### Screening films with (110) faces for a target ionisation energy

The aim is to find which of 11 films with (110) faces has an ionisation energy of 3.441 eV, within 0.090 eV. The ionisation energy is calculated with PBEsol in Quantum ESPRESSO 7.5, one candidate at a time. Each candidate's mean nearest-neighbour distance, as obtained in earlier calculations, is given in the table.

| candidate | crystal structure | film | mean nearest-neighbour distance (Å) |
|---|---|---|---|
| CdSe(110) | zinc blende | 10.8 Å | 2.599 |
| SrCaPCl(110) | P4/mmm | 12.1 Å | 2.847 |
| BN(110) | zinc blende | 8.9 Å | 1.520 |
| InP(110) | zinc blende | 16.6 Å | 2.529 |
| InN(110) | zinc blende | 7.1 Å | 2.098 |
| GaN(110) | zinc blende | 7.9 Å | 1.902 |
| CaSe(110) | rock salt | 10.5 Å | 2.870 |
| ZnSe(110) | zinc blende | 10.0 Å | 2.402 |
| TiC(110) | zinc blende | 8.3 Å | 1.980 |
| Al7Sb2As5(110) | – | 14 Å, Sb at the surface | 2.464 |
| Pb2SeS(110) | P4/mmm | 12.0 Å | 2.813 |

Among films with (110) faces, a larger mean nearest-neighbour distance has mostly gone with a lower ionisation energy in earlier results. The search uses this as a guide.

We start with GaN(110), which gives 5.808 eV.

Too high, so we move to a larger mean nearest-neighbour distance: SrCaPCl(110), with 2.847 Å, gives 3.388 eV.

The result meets the target of 3.441 eV within tolerance, and the search ends with this crystal after two runs.